At which strain along [100] under uniaxial stress does the volume per atom of NaLuC4 (Cm) reach 14.732 Å³, within 0.010 Å³? Calculations with PET-OMAD-S in UPET 0.3.1 answer this. The available settings are limited to -2, -1, 0, +1 and +2 %.

At 0 %, the first calculation gives 14.816 Å³. So far the value is too high. It is known that stretching a crystal usually gives it more volume. This points to −1 % as the next setting. The result is 14.777 Å³. By a straight line through the last two results, the target lies at about −2.2 %. The nearest setting available is −2 %. There the result is 14.728 Å³. The target is met at −2 %, with 14.728 Å³. That took three runs.